Which of 8 crystals of space group I-4m2 that contain sulfur has a band gap of 1.8 eV, within 0.1 eV? To find out, I calculated the band gap for one candidate at a time. I used HSE06 in VASP. Before these calculations, all structures were relaxed with r2SCAN. For all candidates, the mean atomic mass is already available. The following table lists it.

```
candidate  mean atomic mass (u)
Zn3TeS2                   64.64
MgZn4S5                   44.61
HfTiSi2S8                 44.92
Cd3TeS2                   88.16
Ga2CuAsS2                 57.01
In2CuAsS2                 72.04
Ga2CuSbS2                 64.81
Hg3TeS2                  132.25
```

We use a trend to guide the search. For crystals of space group I-4m2 that contain sulfur, earlier results link a higher mean atomic mass to a smaller band gap in most cases.

1. The first candidate is MgZn4S5. Its band gap comes out as 3.5 eV.
2. This result is too high. So the next candidate should have a higher mean atomic mass. I chose Cd3TeS2, with a mean atomic mass of 88.16 u. It gives 1.4 eV.
3. The last two results define a straight line. On this line, the target lies at a mean atomic mass of about 79.86 u. The next candidate is In2CuAsS2, with 72.04 u. It gives 0.7 eV.
4. For In2CuAsS2, the value went further from the target. This does not fit the rule of thumb. The mean atomic mass alone does not decide the result. I continued the search. Since the value is too low, the search moves to a lower mean atomic mass. The next candidate is HfTiSi2S8, with 44.92 u. It gives 1.8 eV.

This crystal meets the target. No further candidates need to be checked.